At which strain along [0001] under uniaxial stress does the minimum direct gap of GaIn3Se4 (P3m1) come to 1.55 eV, within 0.01 eV? Calculations with PBE0@PBE in GPAW 26.7.0 answer this. Structures were not relaxed with the method used here but earlier, with PBE+D3(BJ). Keep in mind that calculations are possible at -1, -0.5, 0, +0.5 and +1 % only.

A first calculation at −0.5 % yields 1.59 eV. At this point the result is too high, but one run cannot show the direction. A second run at 0 % yields 1.63 eV.

Drawing a straight line through the last two results gives an estimate of about −1.00 %. We run at −1 %, the nearest available setting, and get 1.55 eV. With this, the result is within the tolerance and we stop after three runs.